This memo sets out a search for the pressure giving LiNbS2 (P6_3/mmc) a lattice thermal conductivity at 300 K of 20.43 W/(m K) within 0.40 W/(m K), using PET-OMat-S calculations in UPET 0.3.1. Runs are limited to 0, 3, 6 and 12 GPa, and no intermediate settings are available.

We began at 0 GPa, which gives 12.08 W/(m K). The initial run was made at a limit of the range, and its value is below the target. With only one side left to explore, the next run is 3 GPa. The result is 13.78 W/(m K). A straight line through the last two runs reaches the target at about 14.7 GPa. The nearest available setting is 12 GPa, which gives 20.24 W/(m K). This is within tolerance of the target, so the search ends after three runs.